The target is a density of 2.19 g/cm³, with a tolerance of 0.10 g/cm³, among 12 crystals of three elements. Each candidate is calculated separately with r2SCAN+D3(BJ) in GPAW.

The following list gives the mean atomic mass of each candidate, known in advance.

| candidate | mean atomic mass (u) |
|---|---|
| Au2BrCl (P4/mmm) | 127.3 |
| Al3B5N8 (P-6m2) | 15.4 |
| AlGa3P4 (P3m1) | 45.0 |
| SrPbBr4 (P4/nmm) | 102.4 |
| HfTiS4 (P-3m1) | 59.1 |
| GaInTe2 (P-6m2) | 109.9 |
| Cs2SiF6 (Fm-3m) | 45.3 |
| In4Se3S (P-6m2) | 91.0 |
| CsCaBr3 (cubic perovskite) | 82.5 |
| MoPI (P6_3mc) | 84.6 |
| CaAl2C2 (P-3m1) | 23.6 |
| MgCdTe2 (P-4m2) | 98.0 |

The choice follows a trend seen in earlier results for crystals of three elements: those with a higher mean atomic mass mostly have a higher density as well.

1. The search begins with HfTiS4, which gives 4.74 g/cm³.
2. Too high. The next candidate is CaAl2C2, whose mean atomic mass is lower at 23.6 u, and it gives 3.05 g/cm³.
3. The result is above the target, so I moved to a crystal with a lower mean atomic mass, namely Al3B5N8 at 15.4 u. It gives 2.24 g/cm³.

This is close enough to 2.19 g/cm³, and the search ends here after three runs.